This entry searches 9 crystals of space group P4/mmm for a formation energy of -1.082 eV/atom, within 0.100 eV/atom. Each candidate is calculated in turn with PBEsol in VASP. Each candidate is listed below with its mean atomic mass, which is already known.

```json
[
  {"candidate": "La2MnAlSe6", "mean atomic mass (u)": 83.36},
  {"candidate": "Sr2MnFeO6", "mean atomic mass (u)": 38.20},
  {"candidate": "BaSrO2", "mean atomic mass (u)": 64.24},
  {"candidate": "Y2Ga8Co", "mean atomic mass (u)": 72.23},
  {"candidate": "ZnPb3Te3Se", "mean atomic mass (u)": 143.59},
  {"candidate": "CuPd2Sn", "mean atomic mass (u)": 98.77},
  {"candidate": "NbMo5", "mean atomic mass (u)": 95.44},
  {"candidate": "FeCo2Pt", "mean atomic mass (u)": 92.20},
  {"candidate": "BaYMn2O5", "mean atomic mass (u)": 46.23}
]
```

For crystals of space group P4/mmm, the mean atomic mass and the formation energy mostly rise together. Earlier results show this. The choice of the next candidate follows it. First candidate: NbMo5, with a formation energy of -0.060 eV/atom. Too high. BaSrO2 is chosen next for its lower mean atomic mass of 64.24 u. The result is -2.638 eV/atom. A linear estimate from the last two results gives a mean atomic mass of about 83.07 u. The closest remaining candidate is La2MnAlSe6, at 83.36 u. The result is -1.071 eV/atom. This crystal is the match. The search took three runs.